Calculations with PBE in VASP are used to locate the strain along [010] under uniaxial stress at which the mean nearest-neighbour distance of TiMo (Cmmm) reaches 2.6693 Å to within 0.0008 Å. Runs are limited to -0.5, 0, +0.5 and +1 %, and no intermediate settings are available.

Starting at 0 %, we obtain 2.6741 Å. As the result is too high and the direction of change is not yet known, a second calculation follows at +1 %. It yields 2.6645 Å.

The last two results define a straight line that meets the target at about +0.50 %. At +0.5 %, the nearest setting available, the value is 2.6693 Å. With 2.6693 Å at +0.5 %, the target is reached, and the search stops after three runs.